# Which of the crystals that contain palladium has the wanted bulk modulus

I looked for a crystal among 9 crystals that contain palladium whose bulk modulus is 176.03 GPa, allowing 2.00 GPa either way, using PET-OMat-S in UPET 0.3.1 on one candidate at a time. From earlier calculations I already have the formation energy for every candidate, listed below.

```
candidate,formation energy (eV/atom)
CoPdSiGe (P4mm),-0.29
CuAgPd2 (C2/m),-0.07
Co2NiPd (Pmmm),0.05
Co2PdIrGe4 (Pm),-0.27
SrPdPt (P-4m2),-0.75
FeNi2Pd (P4/mmm),-0.06
Pd2SiGe (P2_1/c),-0.49
NiPdPt6Si8 (Cm),-0.62
V2Pd2Si3Ge (Pm),-0.34
```

The choice is guided by earlier results for crystals that contain palladium, where a higher formation energy has mostly come with a higher bulk modulus. I start with FeNi2Pd, which gives 167.53 GPa. The value falls short, so the next candidate is Co2NiPd, with the higher formation energy of 0.05 eV/atom. I get 176.72 GPa. So this is the one, found after two runs.